The strain along [001] under uniaxial stress at which AlCuS2 (I-42d) reaches a given transverse strain

This part of the data set asks at which strain along [001] under uniaxial stress the transverse strain of AlCuS2 (I-42d) reaches −0.761 %, within 0.080 %. The answer comes from calculations with PET-OMat-S+D3(BJ) in UPET 0.3.1. Calculations exist at -2, -1, +1 and +2 %. Settings in between were not run.

The search starts at −1 %, where the result is 0.404 %. Because a crystal that is stretched in one direction usually shrinks across it, a value that is too high tells us which side to search next. The next setting is +1 %, with a result of −0.391 %. A linear estimate from the last two runs gives about +1.9 %. The next run is therefore at +2 %, the nearest available setting, and the result is −0.788 %. That lies close enough to the target of −0.761 %, so no further runs are needed.